For GaAlAs2 (P-4m2), we look for the share of As replaced by P at which the volume per atom comes to 23.87 Å³, allowing 0.10 Å³ either way. We use SevenNet-l3i5 in SevenNet 0.13.0 for each calculation. For this question, the runs are limited to 0, 25, 50, 75 and 100 %. Other settings cannot be computed here.

We start at 100 % and get 20.82 Å³. Here is what we know so far: the first run used the end of the range, and its value is too low. The remaining settings all lie on one side of it. Trying 75 % next, we get 21.43 Å³. That was the right direction, but we are still short of the target. Going on to 50 % gives 22.11 Å³. Since the last step helped but fell short, the next run goes further, to 25 %. It gives 22.88 Å³. The last step went the right way but not far enough, so we go further, to 0 %. This gives 23.80 Å³. This result is within the tolerance, and we are done after five runs.

The runs described so far are gathered in the table below, from first to last.

| share replaced (%) | volume per atom (Å³) |
|---|---|
| 100 | 20.82 |
| 75 | 21.43 |
| 50 | 22.11 |
| 25 | 22.88 |
| 0 | 23.80 |